Calculations with PBEsol in VASP are used to find at which pressure the density of In2TeS (R-3m) comes to 6.45 g/cm³, within 0.01 g/cm³. Runs could be performed at 0, 0.5, 1 and 1.5 GPa and at no other settings.

Starting at 0 GPa, the value obtained is 6.37 g/cm³. Here the value was too low, and pressure raises the density. The next setting chosen on that basis was 1 GPa, giving 6.49 g/cm³. The last two runs, joined by a straight line, point to about 0.67 GPa. The closest available setting, 0.5 GPa, gives 6.43 g/cm³. For the neighbouring settings 0.5 GPa and 1 GPa, the results fall on either side of 6.45 g/cm³ and both lie outside the tolerance. 0.5 GPa is the closer, with 6.43 g/cm³. A straight line between the two results meets the target at about 0.67 GPa.